Selecting a crystal from crystals that contain germanium by its effective hole mass

The effective hole mass of 10 crystals that contain germanium is to be calculated with PBEsol in SIESTA 5.4.2, one candidate at a time, until one meets 2.2 mₑ within 0.1 mₑ. The calculations start from structures that had already been relaxed with r2SCAN.

The band gap of each candidate is known from earlier calculations and is listed in the following table.

<table>
<tr><th>candidate</th><th>structure</th><th>band gap (eV)</th></tr>
<tr><td>Zn2GeSnO6</td><td>R3</td><td>1.856</td></tr>
<tr><td>YNbSiGeO8</td><td>I-4m2</td><td>2.736</td></tr>
<tr><td>Si4GeC5</td><td>P3m1</td><td>1.573</td></tr>
<tr><td>Ti4NiPt3Ge4</td><td>R3m</td><td>0.809</td></tr>
<tr><td>LuYGe2O7</td><td>C2</td><td>3.828</td></tr>
<tr><td>Si4Ge5Sn</td><td>I-4</td><td>0.582</td></tr>
<tr><td>SiGe2SnO8</td><td>Pmmm</td><td>1.402</td></tr>
<tr><td>Mg2GeSnP4</td><td>I-4</td><td>1.540</td></tr>
<tr><td>ZrHfGe2O8</td><td>P-1</td><td>2.447</td></tr>
<tr><td>Zn2Ge2SbAsP2</td><td>P1</td><td>0.500</td></tr>
</table>

Earlier results for crystals that contain germanium show that those with a larger band gap mostly have a larger effective hole mass, and this guided the choice of candidates. The search starts with Mg2GeSnP4, for which the effective hole mass is 0.3 mₑ. This is too low, so a crystal with a larger band gap comes next: LuYGe2O7, whose band gap is 3.828 eV. It gives 2.2 mₑ. This crystal therefore meets the target of 2.2 mₑ, which completes the search after two runs.